For 9 crystals that contain yttrium, the effective hole mass is calculated with LAK in VASP, candidate by candidate, until one reaches 0.999 mₑ within 0.020 mₑ. The crystal structures were relaxed beforehand with a different method, PBE. The following table lists the minimum direct gap for each candidate, taken from earlier calculations.

| candidate | minimum direct gap (eV) |
|---|---|
| YInN2 (I4_1/amd) | 1.98 |
| YScAl2N4 (Pmm2) | 1.61 |
| LaLuY2O6 (P3m1) | 4.77 |
| YAlO3 (R-3c) | 5.84 |
| YAlN2 (I4_1/amd) | 1.84 |
| LaYSc2O6 (R32) | 4.71 |
| YScInN3 (P-3m1) | 1.57 |
| LaLu2YO6 (R32) | 4.78 |
| YGaN2 (I4_1/amd) | 2.31 |

Among crystals that contain yttrium, a larger minimum direct gap mostly goes with a larger effective hole mass, according to earlier results. This guides the choice of candidates. For YInN2, the first candidate, the result is 0.658 mₑ. The result is too low, so the next candidate has a larger minimum direct gap: LaYSc2O6, with 4.71 eV. It gives 0.874 mₑ. To raise the result, the search moves to a larger minimum direct gap, choosing LaLu2YO6 (4.78 eV). Its result is 0.893 mₑ. With the value too low, YAlO3 follows, with a larger minimum direct gap of 5.84 eV. It yields 0.985 mₑ. This crystal meets the target of 0.999 mₑ, found after four runs.